**Finding the biaxial strain in the (0001) plane at which MgZnO2 (P3m1) attains a chosen strain normal to the plane**

The aim here is to find at which biaxial strain in the (0001) plane the strain normal to the plane of MgZnO2 (P3m1) comes to 1.15 %, within 0.20 %. I answer this with PBEsol calculations in VASP. Calculations can be carried out only at the following settings: -2, -1, +1 and +2 %.

I began at -2 % and obtained 2.13 %. The value obtained so far was too high. Since a crystal that is stretched in a plane usually gets thinner across it, I chose -1 % as the next setting, which gave 1.10 %. The result agrees with the target within the tolerance, and the search was complete after two runs. If I interpolate between the runs, I obtain about -1.05 % as the setting giving exactly 1.15 %.